For 11 crystals of four elements, the task is to find one whose longitudinal speed of sound equals 3.905 km/s within 0.100 km/s, by calculating the longitudinal speed of sound of single candidates in MACE with MACE-MPA-0.

The table below lists the mean nearest-neighbour distance of the candidates, as determined in earlier calculations.

| candidate | structure | mean nearest-neighbour distance (Å) |
|---|---|---|
| La3Al2FeO9 | P4/mmm | 2.069 |
| AlGaIn2Sb4 | P-4m2 | 2.739 |
| Ba4SnPbO8 | P2/m | 2.330 |
| PtIrWMo | Pmm2 | 2.740 |
| CaLi2SiO4 | P3_121 | 1.819 |
| La4TeS3O4 | Cm | 2.349 |
| Ba2SrRuO6 | R-3 | 2.157 |
| CuPtRuMo9 | P4mm | 2.754 |
| NaLiY2Se4 | C2/m | 2.894 |
| Sc2GaAsN4 | Pm | 1.958 |
| Si3GeN4O2 | P1 | 1.691 |

Among crystals of four elements, a larger mean nearest-neighbour distance has mostly been found together with a lower longitudinal speed of sound in earlier results, and the search is guided accordingly. PtIrWMo was calculated first and yielded 5.368 km/s. As the last result is too high, NaLiY2Se4, with a larger mean nearest-neighbour distance (2.894 Å), was calculated next and gave 3.943 km/s. The target of 3.905 km/s is thereby met within the tolerance, and this crystal is identified as the one sought.